One of 11 crystals of space group Pm is to be identified whose band gap comes to 1.497 eV, within 0.100 eV. The candidates are calculated in turn with SCAN in GPAW 26.7.0. The structures used here are those obtained earlier by relaxation with PBEsol. The table below gives the known mean atomic mass of every candidate.

| candidate | mean atomic mass (u) |
|---|---|
| PtIr3Si3Ge | 116 |
| ZrHf2Ti3Al2Ni | 78 |
| Mg2ZnCdS4 | 44 |
| Al5Ga2InAs6P2 | 56 |
| HfTa2WMo2C6 | 82 |
| Ti3PtSi4 | 56 |
| NaLaZn2Cd2P4 | 64 |
| Al5Ga2InSb2As6 | 68 |
| ZnCd3S4 | 66 |
| ScAl2InN4 | 34 |
| ZnCd3Te2Se2 | 102 |

Earlier results for crystals of space group Pm show that those with a higher mean atomic mass mostly have a smaller band gap. This guides the choice of the next candidate. The first calculation, for ZnCd3Te2Se2, yields a band gap of 0.814 eV. Too low a result calls for a lower mean atomic mass. The candidate HfTa2WMo2C6, at 82 u, gives 0.000 eV. Contrary to expectation, the calculation for HfTa2WMo2C6 moves the result away from the target. The mean atomic mass is therefore not decisive by itself. The search is continued. Since the value is too low, the search moves to a lower mean atomic mass and takes Al5Ga2InAs6P2 (56 u), which yields 1.552 eV. The result for Al5Ga2InAs6P2, 1.552 eV, meets the target of 1.497 eV. The search ends after three runs.